The task here is to pick out, from 9 films that contain nickel, one with a work function of 4.56 eV to within 0.04 eV. The work function is calculated one crystal after another, using PBEsol in VASP 6.6.1. For each candidate, the mean nearest-neighbour distance from earlier calculations is as follows.

```
candidate	crystal structure	film	mean nearest-neighbour distance (Å)
Ni2Pd3PtSi3(010)	Amm2	5.3 Å	2.311
InNi3Bi(11-20)	P-6m2	6.4 Å	2.515
Zr2Ni(101)	I4/mcm	10.0 Å	2.608
FeCoNi2B2(110)	Fmm2	7.2 Å	2.018
TiAl2Ni2(0001)	–	10 Å, Ti at the surface	2.404
Al6CoNiRu(11-20)	P3m1	8.1 Å	2.398
Fe2Ni(001)	Cmcm	6.8 Å	2.417
NiRuGe2(010)	Pmn2_1	11.2 Å	2.391
Al3Ni(11-20)	R-3m	5.6 Å	2.469
```

Past results on films that contain nickel point one way. A larger mean nearest-neighbour distance usually comes with a smaller work function, and that helps decide what to try. Starting with Al3Ni(11-20), the calculated work function is 4.33 eV. The result is below the target, so the next candidate should have a smaller mean nearest-neighbour distance. Fe2Ni(001) has 2.417 Å and comes out at 4.50 eV. A straight line through the last two results puts the target at a mean nearest-neighbour distance of about 2.399 Å. Among the remaining candidates, Al6CoNiRu(11-20) comes nearest, at 2.398 Å. It gives 4.54 eV. That is the one. Finished after three runs.